**Strain along [001] under uniaxial stress required for a target density in HfO2 (Pca2_1)**

We want to find the strain along [001] under uniaxial stress that brings the density of HfO2 (Pca2_1) to 10.77 g/cm³, within 0.02 g/cm³. The density is calculated with PBEsol, using SIESTA. Calculations can be run only at the following settings: -4.5, -3, -1.5 and 0 %.

A first run at 0 % gives 10.64 g/cm³. With the result too low, the choice of the next setting follows from the fact that stretching a crystal usually lowers its density. Running -3 % gives 10.83 g/cm³.

The straight line through the last two points crosses the target at about -2.1 %. Running at -1.5 %, the closest available setting, gives 10.73 g/cm³. No available setting meets the tolerance. The target of 10.77 g/cm³ lies between the results for the neighbouring settings -3 % and -1.5 %, but neither result is close enough. The nearer one is -1.5 %, at 10.73 g/cm³. A straight line between the two results reaches 10.77 g/cm³ at about -2.1 %.

For reference, all runs are collected in the following table in the order they were made.

```json
[
  {"strain (%)": 0, "density (g/cm³)": 10.64},
  {"strain (%)": -3, "density (g/cm³)": 10.83},
  {"strain (%)": -1.5, "density (g/cm³)": 10.73}
]
```